**Which of the crystals that contain tantalum has the formation energy I was after**

To find which of 12 crystals that contain tantalum reaches a formation energy of -0.4773 eV/atom (within 0.0400 eV/atom), I ran PBE in VASP 6.6.1 on one candidate after another. I collected the mean nearest-neighbour distance of the candidates from earlier calculations in this table:

| candidate | mean nearest-neighbour distance (Å) |
|---|---|
| Ta2W3N5 (P-6m2) | 2.2058 |
| TiTaAl2Co4 (P4/mmm) | 2.5050 |
| HfTa3C4 (Pm-3m) | 2.2572 |
| TaW3Si6Ge2 (C2/m) | 2.6518 |
| Ta2WMoP4 (Pm) | 2.4760 |
| Ta3Nb (Fm-3m) | 2.8720 |
| TaN (P-62m) | 2.0938 |
| TaBiAs2O10 (Pm) | 1.8171 |
| HfTaNb2N4 (P4mm) | 2.2115 |
| TiTaAl6 (C2/m) | 2.7144 |
| Ta3NbC4 (Pmmm) | 2.2326 |
| LuTaO4 (I-4m2) | 2.0187 |

Earlier results for crystals that contain tantalum suggest that the formation energy is mostly higher when the mean nearest-neighbour distance is larger. That guided my choice.

1. I started with Ta2WMoP4, which gives -0.6522 eV/atom.
2. That is too low. The next candidate has a larger mean nearest-neighbour distance. It is TiTaAl2Co4, at 2.5050 Å, and it gives -0.4588 eV/atom.

This is the one, and the search ends here.